The biaxial strain in the (001) plane is adjusted until the mean nearest-neighbour distance of YIn3 (Cu3Au type) lies within 0.01 Å of 3.16 Å. Each run uses r2SCAN as implemented in the unnamed code. Runs could be carried out at -4.5, -3, -1.5 and 0 % and at no other setting.

A first calculation is made at 0 %. It yields 3.26 Å.

The value obtained so far was too high. It is known that stretching a crystal usually moves its atoms apart. The next run therefore used -3 %, on the side this points to. It gave 3.17 Å.

This value is within the tolerance. The search ends after two runs.